**Crystals of space group Pm: search for a given minimum direct gap**

To find which of 12 crystals of space group Pm reaches a minimum direct gap of 0.578 eV within 0.070 eV, we ran rVV10 calculations in the unnamed code, one candidate at a time. Values of mean nearest-neighbour distance for all candidates were available from earlier calculations:

\begin{tabular}{lr}
\hline
candidate & mean nearest-neighbour distance (Å) \\
\hline
Sn4Se3S & 2.77 \\
Ag2C2SN2O & 1.49 \\
Ge4TeSeSO & 2.37 \\
Ge2Pb2TeSe2S & 2.74 \\
CdSn5S6 & 2.68 \\
Zn3SnTeSe3 & 2.56 \\
CrMo3O12 & 1.75 \\
Pb4Te2SeS & 3.01 \\
WMo3S12 & 2.21 \\
Al2Bi2Te3S3 & 2.66 \\
WMo3Se12 & 2.37 \\
WMo3O12 & 1.78 \\
\hline
\end{tabular}

Earlier results had shown that, for crystals of space group Pm, the mean nearest-neighbour distance and minimum direct gap mostly move in opposite directions, a larger mean nearest-neighbour distance going with a smaller minimum direct gap. This informed the choice.

The first candidate was Ag2C2SN2O, and its minimum direct gap came out as 2.188 eV.

This was too high, so a crystal with a larger mean nearest-neighbour distance came next: Al2Bi2Te3S3, whose mean nearest-neighbour distance is 2.66 Å. It gave 0.606 eV.

This crystal met 0.578 eV, which ended the search after two runs.